### Screening crystals that contain arsenic for a target minimum direct gap

The search covers 10 crystals that contain arsenic. Sought: a minimum direct gap of 0.29 eV within 0.06 eV, calculated with PW91 in GPAW 26.7.0, one candidate per run. Structures: relaxed with PBEsol before these calculations.

The mean atomic mass is already known for each candidate:

| candidate | structure | mean atomic mass (u) |
|---|---|---|
| AlGa2In2As5 | Cm | 77 |
| AlGa4As5 | I-4 | 68 |
| Ga3AsP2 | P3m1 | 58 |
| NbAsO4 | Cmmm | 39 |
| Y2AsPO8 | I-4m2 | 34 |
| Al2GaAsP2 | P3m1 | 43 |
| GaInAsP | Pm | 73 |
| Al4SbAsP2 | Pmm2 | 46 |
| In3AsP2 | P3m1 | 80 |
| Na4Mn4As3P | P4mm | 47 |

Earlier results for crystals that contain arsenic show that a higher mean atomic mass mostly goes with a smaller minimum direct gap. This guides the choice of the next candidate.

1. Starting with Al4SbAsP2, the minimum direct gap comes out as 0.72 eV.
2. A higher mean atomic mass should lower the result. Candidate Na4Mn4As3P (47 u) gives 0.32 eV.

This crystal meets the target within tolerance, found after two runs. End of search.